**Finding the biaxial strain in the (10-10) plane that gives La (hcp) the wanted density of states near the Fermi level**

The task here is to find the biaxial strain in the (10-10) plane at which La (hcp) has a density of states near the Fermi level of 1.72 states/eV per atom, allowing 0.01 states/eV per atom either way. The calculations use r2SCAN in VASP 6.6.1. The settings at which I am able to carry out runs are -2.25, -1.5, -0.75 and 0 %.

A run at -0.75 % comes first, and it yields 1.75 states/eV per atom.

Since the result lies above the target and one run says nothing about the direction, I add a run at -2.25 %, which gives 1.69 states/eV per atom.

The linear estimate from the last two runs puts the target at about -1.50 %. The nearest setting I can use is -1.5 %, and there I get 1.72 states/eV per atom.

With this I have reached 1.72 states/eV per atom within the tolerance, after three runs in all.